# CdTe (zinc blende): adjusting strain along [111] under uniaxial stress to reach a set mean nearest-neighbour distance

The question was at which strain along [111] under uniaxial stress the mean nearest-neighbour distance of CdTe (zinc blende) reaches 2.820 Å, within 0.001 Å. We answered it with PET-OMat-S+D3(BJ) calculations in UPET 0.3.1. Calculations could be set up at -3, -2, -1 and 0 % and at no other settings.

At -3 %, the first calculation gave 2.807 Å.

Because stretching a crystal usually moves its atoms apart and the last result was too low, the next setting followed directly: -2 %. Its run gave 2.814 Å.

Following a straight line through the last two points, the target should be reached near -1.1 %. We used -1 %, the nearest available setting, and obtained 2.820 Å.

The value was within the tolerance, so we stopped after three runs.